MgZn5O6 (P31m): finding the biaxial strain in the (10-10) plane for a given volume per atom

We seek the biaxial strain in the (10-10) plane at which MgZn5O6 (P31m) has a volume per atom of 11.72 Å³ (tolerance 0.02 Å³). The volume per atom is calculated with PET-OMAD-S, using UPET 0.3.1. Restrict the search to -1, 0, +1 and +2 %, since these are the only settings at which runs can be carried out.

Run 1 at 0 %: 11.83 Å³. The value so far is too high. Since stretching a crystal usually gives it more volume, the next setting to try is -1 %, which gives 11.73 Å³. That is close enough to the target, so we stop here.